## Which of the crystals that contain magnesium comes closest to a target mean nearest-neighbour distance?

Calculations with rev-vdW-DF2 in CP2K 2026.2, one candidate at a time, are used to find which of 14 crystals that contain magnesium has a mean nearest-neighbour distance of 3.0593 Å, within 0.0600 Å. The mean atomic mass is already known for every candidate, as listed below.

| candidate | structure | mean atomic mass (u) |
|---|---|---|
| MgH2O2 | P-3m1 | 11.7 |
| BaMg2Sb2 | P-3m1 | 85.9 |
| MgSc4ZnSe8 | F-43m | 64.4 |
| MgN2 | I4/mmm | 17.4 |
| MgSc | CsCl type | 34.6 |
| MgSe | zinc blende | 51.6 |
| Mg3CdSe4 | P-43m | 62.7 |
| LiMgBi | P4/nmm | 80.1 |
| Mg3ZnSe4 | R-3m | 56.8 |
| CaMg2Sb2 | P-3m1 | 66.4 |
| Li4Mg | C2/m | 10.4 |
| CaMgC2O6 | R-3 | 18.4 |
| MgO | rock salt | 20.2 |
| SrMg2Sb2 | P-3m1 | 76.0 |

We can be guided by a trend seen before in crystals that contain magnesium: those with a higher mean atomic mass mostly have a larger mean nearest-neighbour distance.

1. Our first choice is MgSc4ZnSe8, which gives 2.5828 Å.
2. This is too low, so we turn to a crystal with a higher mean atomic mass: BaMg2Sb2, with 85.9 u. It gives 3.0521 Å.

This is the crystal we were looking for, so the search ends after two runs.